### Matching a target density of states near the Fermi level within a set of films with (110) faces

The task is to identify, among 12 films with (110) faces, a crystal whose density of states near the Fermi level equals 0.454 states/eV per atom within 0.040 states/eV per atom. Calculations are performed with PBE in Quantum ESPRESSO 7.5 for one candidate at a time.

The following table lists the mean nearest-neighbour distance of each candidate, as known from earlier calculations.

| candidate | crystal structure | film | mean nearest-neighbour distance (Å) |
|---|---|---|---|
| MgRh(110) | CsCl type | 4.4 Å | 2.66 |
| TiAlNi2(110) | Heusler | 8.3 Å | 2.47 |
| FeCo(110) | CsCl type | 6.0 Å | 2.43 |
| ZnNi(110) | P4/mmm | 3.8 Å | 2.45 |
| SrHg(110) | CsCl type | 8.5 Å | 3.41 |
| MnGaNiAg(110) | P4mm | 6.1 Å | 2.53 |
| MoB4(110) | Immm | 5.1 Å | 1.81 |
| ZrHfCN(110) | P4/mmm | 4.6 Å | 2.23 |
| Nb6C5(110) | C2/m | 13.6 Å | 2.11 |
| NiCu(110) | CsCl type | 6.0 Å | 2.43 |
| YCu(110) | CsCl type | 7.4 Å | 2.93 |
| MnAlAu2(110) | Heusler | 4.5 Å | 2.73 |

Since earlier results for films with (110) faces show a higher density of states near the Fermi level mostly accompanying a larger mean nearest-neighbour distance, this relation serves as a guide in the search.

For ZnNi(110), with which the search opens, the result is 0.557 states/eV per atom.

This is too high, so the next candidate should have a smaller mean nearest-neighbour distance. We choose FeCo(110), whose mean nearest-neighbour distance is 2.43 Å, and obtain 0.740 states/eV per atom.

The calculation for FeCo(110) does not follow the rule of thumb and leaves the value further from the target. The mean nearest-neighbour distance is therefore not the sole factor, and the search continues. Since the result lies above the target, we turn to a crystal with a smaller mean nearest-neighbour distance, namely Nb6C5(110) at 2.11 Å. It gives 0.444 states/eV per atom.

With this value inside the tolerance, the crystal sought has been found, and the search ends after three runs.